Calculations with PBEsol in VASP 6.6.1 are used to establish the pressure that gives SnGeSiC (Pmm2) a lattice parameter c of 5.2566 Å, to within 0.0100 Å. Runs are limited to the following settings: 0, 4, 8, 12 and 16 GPa.

The initial run is carried out at 4 GPa and gives 5.4660 Å.

A value that is too high has been obtained up to this point. Given that pressure usually shortens the lattice parameters, the next run is made at 12 GPa. The result is 5.3242 Å.

On a straight line through the last two results the target lies near 15.8 GPa. This is approximated by 16 GPa, which gives 5.2593 Å.

With this result inside the tolerance, the search is complete after three runs.